Which of 11 crystals of two elements has a bulk modulus of 282 GPa, within 8 GPa? To answer this, I calculated the bulk modulus of one candidate after another with PET-OMAD-S in UPET 0.3.1. Earlier calculations provide the mean nearest-neighbour distance for each candidate, as listed in the following table.

```
candidate         mean nearest-neighbour distance (Å)
RhIr (P4/mmm)                                   2.689
LuS (rock salt)                                 2.657
NiSe2 (Pa-3)                                    2.414
BeNi (CsCl type)                                2.239
AlP (rock salt)                                 2.514
WO2 (rutile)                                    1.967
CdO (rock salt)                                 2.349
BaO (rock salt)                                 2.755
SiC (NiAs type)                                 2.028
Ag2Te (P2_1/c)                                  2.829
Ge4C (C2/m)                                     2.101
```

In earlier results for crystals of two elements, the ones whose mean nearest-neighbour distance is larger mostly have a bulk modulus that is lower. This trend, which I apply only within crystals of two elements, guided the choice.

Starting with CdO, I obtain 138 GPa.

Because this is too low, I picked WO2 next, with a smaller mean nearest-neighbour distance (1.967 Å). The calculation yields 285 GPa.

That is within the tolerance of the target, and I stopped the search at this crystal.